Which of these 9 crystals of space group Pmm2 reaches an effective hole mass of 1.5 mₑ? A miss of up to 0.1 mₑ is allowed. We compute the effective hole mass of one candidate after another, using LDA in GPAW. Before these calculations, each crystal structure had been relaxed with PBEsol. We start from known values. Earlier calculations give the minimum direct gap listed here for each candidate.

```
candidate,minimum direct gap (eV)
ZnBeCd2Se4,0.958
Ga3As2P,0.735
BeCd2PbSe4,1.004
Al4SbAs2P,0.701
Zr3TiO8,2.810
MgBeCd2Se4,1.263
Ga5InP6,1.317
Zr3TiS8,1.017
ZrTiSnPbO6,2.135
```

Earlier work on crystals of space group Pmm2 helps here. In those crystals, the effective hole mass mostly rises as the minimum direct gap rises. So we pick candidates accordingly.

We begin with ZnBeCd2Se4. It gives 0.2 mₑ. A larger minimum direct gap should bring the value up. So we try Zr3TiO8, at 2.810 eV. The result is 1.6 mₑ. That matches 1.5 mₑ. The search ends after two runs.